## Finding the biaxial strain in the (100) plane at which MnFePt6 (P4/mmm) reaches a target in-plane stress

Which biaxial strain in the (100) plane gives MnFePt6 (P4/mmm) an in-plane stress of -5.88 GPa, to within 0.50 GPa? This is determined by calculations with PBEsol in VASP. Calculations are limited to -1.6, -0.8, +0.8 and +1.6 %.

The search begins at -0.8 %, which gives -2.85 GPa. More stretching needs more tensile stress. With the value too high, -1.6 % is the next setting, and it yields -6.04 GPa. This is within the tolerance, and the search ends after two runs.